Finding the biaxial strain in the (0001) plane at which Ge2SnN4 (R3m) reaches a given minimum direct gap

The target is a minimum direct gap of 0.73 eV for Ge2SnN4 (R3m), within 0.02 eV, and the setting to find is the biaxial strain in the (0001) plane. The runs used LDA in CP2K 2026.2. Before these calculations, the structures were relaxed with PBE, a different method. We can only run the calculations at 0, +0.8, +1.6 and +2.4 %.

The first setting is 0 %. The result is 0.83 eV. With the first run at the limit of the range giving a value that was too high, every remaining setting lies on one side of it. Next in line was +1.6 %, which gave 0.62 eV.

The linear estimate from the last two runs is about +0.76 %. The closest setting available is +0.8 %, giving 0.73 eV. That is within the tolerance of the target, so the search ends here.